A crystal with a minimum direct gap of 0.4 eV, within 0.1 eV, was searched for among 8 crystals of space group P3m1. To this end, the minimum direct gap was computed with CP2K, using PBEsol, for one candidate at a time. The formation energy of each candidate, as known from earlier calculations, is listed in the following table.

```
candidate   formation energy (eV/atom)
Zn4Se3S                        -0.6998
MgZnO2                         -2.0196
AlAgS2                         -0.7401
ZnCd3Se2S2                     -0.6374
Al3SbAsP                       -0.2889
Al5GaP6                        -0.5880
AlIn5As3P3                     -0.2417
Pb2SbBr                        -0.3430
```

Earlier results for crystals of space group P3m1 show that those with a higher formation energy mostly have a smaller minimum direct gap. This trend was used to guide the choice of candidates. The calculation for MgZnO2, chosen as the first candidate, yielded 1.6 eV. This result is too high, so a crystal with a higher formation energy was chosen next: AlAgS2, whose formation energy is -0.7401 eV/atom. It gave 1.8 eV. With AlAgS2, the result departed from the target despite the rule of thumb, so the formation energy is evidently not decisive on its own. The search was then continued. Since the value exceeded the target, AlIn5As3P3, with a higher formation energy of -0.2417 eV/atom, was calculated next, yielding 0.2 eV. Fitting a straight line to the last two results pointed to a formation energy of about -0.3040 eV/atom. Next was Al3SbAsP, with -0.2889 eV/atom, the nearest available. Result: 0.5 eV. The target is met by Al3SbAsP, with a value of 0.5 eV, after four runs.